For Al3In2P5 (Imm2), we look for the biaxial strain in the (100) plane that brings the density to 3.444 g/cm³, allowing a tolerance of 0.009 g/cm³. Each run is a PBEsol calculation in the unnamed code. For this question, results are available only for -2, -1, 0, +1 and +2 %.

We start with 0 % and obtain 3.471 g/cm³.

We know that stretching a crystal usually lowers its density. With the current value too high, this points to +1 % as the next setting, and the run there gives 3.425 g/cm³.

No available setting meets the target of 3.444 g/cm³. It lies between the results for the neighbouring settings 0 % and +1 %, yet both miss it by more than the tolerance. The best we can offer is +1 %, which gives 3.425 g/cm³, and a linear interpolation puts the target at roughly +0.6 %.